The question is which of 12 crystals of space group Pm that contain nitrogen reaches a volume per atom of 11.80 Å³, give or take 0.30 Å³. Each candidate gets its own PET-MAD-S 1.6 calculation in UPET.

What we do know up front is the mean atomic mass of every candidate:

| candidate | mean atomic mass (u) |
|---|---|
| Sn2CN4 | 43.6 |
| Zr5HfN4 | 69.1 |
| Hf2SiGe3N8 | 51.1 |
| Al3InN4 | 31.5 |
| ScIn2BN4 | 42.7 |
| Hf3Si2GeN8 | 55.5 |
| AlGa2SbN4 | 43.0 |
| Y2ScAl2In3N8 | 45.8 |
| Al2Ga4Sb3N3 | 61.7 |
| Ga6In2As5N3 | 66.5 |
| ScAl2BN4 | 20.7 |
| ScGa2BN4 | 31.4 |

In crystals of space group Pm that contain nitrogen, the trend from earlier results is that the volume per atom is mostly larger where the mean atomic mass is higher. We'll let that guide the choice.

Starting with AlGa2SbN4, the result is 12.49 Å³. Since the result is above the target, we pick Al3InN4 with its lower mean atomic mass of 31.5 u. That gives 11.60 Å³. This one meets the target of 11.80 Å³ within the tolerance, which makes it the crystal we were after.